**Selecting a crystal from crystals that contain vanadium by its formation energy**

The question is which of 11 crystals that contain vanadium has a formation energy within 0.0200 eV/atom of −0.4315 eV/atom. Calculations with MACE-MPA-0 in MACE 0.3.16 are made for one candidate after another. The candidates are listed below together with their volume per atom. Each value is taken from earlier calculations.

```
candidate	structure	volume per atom (Å³)
Zr5VN6	C2/m	11.80
VN	WC type	8.75
V4CN3	Pmmm	8.69
V2GeSnC2	P3m1	15.24
VCo2NiSi2	P2_1/m	11.50
TaNbVC3	I4mm	10.70
VFeB	P-62m	9.23
Hf2TiVSi4	Pmmm	15.52
Ta5V3N8	Fmm2	10.19
VMnB2	Amm2	8.57
Hf2VRh	I4_1/amd	17.61
```

Among crystals that contain vanadium, a larger volume per atom mostly goes with a higher formation energy, as earlier results show. The search uses this to choose the next candidate.

The search starts with VCo2NiSi2, which gives −0.5241 eV/atom.

Being below the target, this calls for a candidate with a larger volume per atom. Zr5VN6, at 11.80 Å³, gives −1.5961 eV/atom.

With Zr5VN6, the search moved away from the target despite the rule of thumb. The volume per atom is only part of the picture. A result that is too low calls for a larger volume per atom. The candidate Hf2VRh has 17.61 Å³. It yields −0.4386 eV/atom.

The result meets the target of −0.4315 eV/atom within the tolerance. This crystal is the one sought, and the search ends after three runs.